Here we search for the strain along [010] under uniaxial stress at which the volume per atom of Si3SnO8 (C2) equals 15.613 Å³ to within 0.040 Å³, using PBEsol in VASP 6.6.1. The workflow supports runs at -1.5, 0, +1.5 and +3 % and at no other settings.

The first run, at +3 %, gives 16.101 Å³. With the value too high at this point, the physics helps: stretching a crystal usually gives it more volume. Following that, the next setting is +1.5 %, which gave 15.842 Å³. Following a straight line through the last two runs, the target falls at about +0.2 %. So the next run is at 0 %, the nearest available setting, giving 15.622 Å³. With that, the result is within the tolerance and the search is done.